### Hg2IBr (I4mm): finding the biaxial strain in the (110) plane that gives a wanted volume per atom

The question is which biaxial strain in the (110) plane gives Hg2IBr (I4mm) a volume per atom of 33.56 Å³, within 0.07 Å³. It was answered by calculations with PBEsol in VASP. Bear in mind that we can only look at 0, +1, +2 and +3 %, since those are the settings for which runs can be done here.

Starting from 0 %, the first result is 32.14 Å³. The value so far is too low. Since stretching a crystal usually gives it more volume, the next setting to try is +1 %, which gives 32.62 Å³. From the last two runs, a linear estimate places the target at about +3.0 %. At +3 %, the closest available setting, the result is 33.60 Å³. At +3 % the result is 33.60 Å³, close enough to 33.56 Å³. The search took three runs.